Our target is a maximum zone-centre phonon frequency without LO shift of 343 cm⁻¹, with a tolerance of 7 cm⁻¹. The candidates are 12 crystals of space group Cm that contain arsenic. We compute their maximum zone-centre phonon frequencies without LO shift one by one with MACE-MPA-0+D3(BJ) in MACE 0.3.16.

The table lists the bulk modulus of each candidate. These values come from earlier calculations.

| candidate | bulk modulus (GPa) |
|---|---|
| Bi3AsSe6 | 34.7 |
| AlGa5As6 | 76.6 |
| In6SbAs2P3 | 61.6 |
| Ga6SbAsP4 | 79.0 |
| Al6SbAs2P3 | 91.0 |
| In7As2P3N2 | 74.2 |
| Al3Ga3SbAs5 | 74.7 |
| In3AsPN | 76.2 |
| Ga5InAs5P | 72.8 |
| Al2BSbAs2 | 81.0 |
| Ga5AsP4 | 84.3 |
| As2Se2S | 22.3 |

Among crystals of space group Cm that contain arsenic, a higher bulk modulus mostly goes with a higher maximum zone-centre phonon frequency without LO shift. This is known from earlier results. It helps us choose the next candidate.

The search begins with Al2BSbAs2, which gives 441 cm⁻¹. The last result lies above the target. We pick In6SbAs2P3, since its bulk modulus of 61.6 GPa is lower. Its result is 323 cm⁻¹. We draw a straight line through the last two results. It reaches the target near a bulk modulus of 64.9 GPa. The closest candidate left is Ga5InAs5P (72.8 GPa), which gives 342 cm⁻¹. This is within the tolerance. So this crystal is the one we were looking for.